The task is to find the strain along [100] under uniaxial stress at which Zr3HfN4 (C2/m) has a transverse strain of −0.30 %, to within 0.04 %. The calculations use r2SCAN in VASP. Only the settings -1.5, -0.75, +0.75 and +1.5 % are available for runs.

The search begins at +1.5 %, with a result of −0.42 %. The value so far is too low. Since a crystal that is stretched in one direction usually shrinks across it, the next run uses +0.75 %. It gives −0.21 %. The search ends without a setting inside the tolerance. The results for +0.75 % and +1.5 %, which are neighbours, enclose the target of −0.30 %. Of these, +0.75 % comes closest with −0.21 %. Drawing a straight line between them gives about +1.07 % for the target.